# Tuning the strain normal to the plane of GeSb2Te3Se (R3m) by biaxial strain in the (0001) plane

We run VASP with rev-vdW-DF2 at several values of the biaxial strain in the (0001) plane until the strain normal to the plane of GeSb2Te3Se (R3m) lies within 0.20 % of 0.81 %. Runs are possible only at -1.6, -0.8, +0.8 and +1.6 %, and the search therefore stays within this set.

Starting at +0.8 %, we find -0.87 %.

So far the value is too low. We know that a crystal that is stretched in a plane usually gets thinner across it. The next run therefore uses -0.8 % and returns 0.94 %. That meets the tolerance, so no further run is needed.